Screening of crystals of space group P-6m2 for a given basal-plane phonon-limited resistivity at 300 K

From a set of 13 crystals of space group P-6m2, a crystal with a basal-plane phonon-limited resistivity at 300 K of 19 μΩ cm, within 1 μΩ cm, is to be found. For this, r2SCAN calculations in the unnamed plane-wave code are carried out on one candidate after another.

The Drude plasma energy of each candidate is known from earlier calculations and is listed below.

```
candidate,Drude plasma energy (eV)
Sr2NiCuAs2,3.25
Mo2SbP,4.95
VMoN2,4.31
Sr2NiCuSb2,3.15
Ir3Mo,6.76
NbW2C3,3.99
Nb2P3,3.03
Sr2NiCuP2,3.39
Mo2SiP,4.44
ZrMoC2,3.07
Au3Pt,7.40
W2SiC,4.22
InAu2Sb,6.32
```

In earlier results for crystals of space group P-6m2, the Drude plasma energies and basal-plane phonon-limited resistivities at 300 K mostly move in opposite directions: a higher Drude plasma energy goes with a lower basal-plane phonon-limited resistivity at 300 K. The search draws on this.

Beginning with ZrMoC2, the calculation yields a basal-plane phonon-limited resistivity at 300 K of 40 μΩ cm. Because the result lies above the target, the choice falls on a crystal with a higher Drude plasma energy, namely Mo2SiP (4.44 eV). The calculated value is 19 μΩ cm. This lies within the tolerance, and the crystal is accordingly the one being looked for.